**Screening crystals that contain germanium for a target density**

Aim: among 10 crystals that contain germanium, find one with a density of 7.2 g/cm³, within 0.3 g/cm³. Candidates are calculated one by one with PBE in VASP.

Known in advance for all candidates: the mean atomic mass.

```
candidate          mean atomic mass (u)
W3Ge (ReO3 type)                    156
Ge7Cl (P6/mmm)                       68
PtGe (Pmc2_1)                       134
SiGe5 (I4/mmm)                       65
Sc2GeTe2 (P4/mmm)                    84
ZnGeAs2 (P-4m2)                      72
RbGe4 (Cmmm)                         75
GeSn5 (P4/mmm)                      111
Ge6N (F-43m)                         64
Ge2Sb2O (P-3m1)                      81
```

The choice of candidate relies on earlier results for crystals that contain germanium, in which a higher mean atomic mass mostly came with a higher density.

Starting with RbGe4, the density comes out as 4.4 g/cm³.

Being below the target, this result points to a crystal with a higher mean atomic mass. GeSn5, whose mean atomic mass is 111 u, gives 7.0 g/cm³.

The target was 7.2 g/cm³, and this crystal meets it. Search stopped after two runs.